For YSc2InN4 (Pmmm), the biaxial strain in the (100) plane is sought at which the band gap equals 0.55 eV to within 0.01 eV. The runs were made in VASP 6.6.1 with PBEsol. The choice of setting is confined to 0, +1, +2 and +3 %, as runs cannot be performed anywhere else.

A first run was made at 0 %, giving 0.61 eV.

The first run used an extreme setting and gave too high a value. The search can therefore proceed in one direction only, and +2 % is selected next. The result is 0.55 eV.

The tolerance is met, so the search is ended here.